**Finding a crystal with a target ionisation energy among films with (110) faces**

The task is to find, among 16 films with (110) faces, a crystal with an ionisation energy of 5.937 eV within 0.050 eV. We calculate one candidate after another with MS2, using GPAW 26.7.0. The crystal structures come from an earlier relaxation with PBEsol.

The following table shows the band gap of the candidates, which earlier calculations provide.

```
candidate      crystal structure                     film  band gap (eV)
GaCuSe2(110)               I-42d                    4.0 Å          2.075
AlIn2N3(110)                   –  11 Å, Al at the surface          0.459
LiAgCl2(110)              P4/mmm                    8.0 Å          1.684
GaAs(110)            zinc blende                   22.0 Å          0.990
In2SbAs(110)                   –   9 Å, Sb at the surface          0.697
Ga2SbAs(110)                   –   8 Å, Sb at the surface          0.549
Ga5In2N7(110)                  –  11 Å, In at the surface          0.349
ZnSe(110)            zinc blende                   17.9 Å          1.986
Ga2AsP(110)                    –    8 Å, P at the surface          1.294
Al2Ga5N7(110)                  –  11 Å, Al at the surface          1.854
GaIn2N3(110)                   –  11 Å, Ga at the surface          0.474
InN(110)                       –  11 Å, In at the surface          0.480
GaP(110)             zinc blende                    7.7 Å          1.434
GaN(110)                       –  11 Å, Ga at the surface          1.741
GeSn(110)            zinc blende         10.8 Å, H-capped          0.761
Ga5B2N7(110)                   –   11 Å, B at the surface          1.527
```

Among films with (110) faces, a larger band gap mostly goes with a higher ionisation energy, according to earlier results. This guides which candidate I pick next.

1. We start with GaP(110), whose ionisation energy comes out at 5.629 eV.
2. This is below the target, so we pick a crystal with a larger band gap next: GaN(110), with a band gap of 1.741 eV. It gives 5.906 eV.

That is close enough to 5.937 eV, and the search ends with this crystal.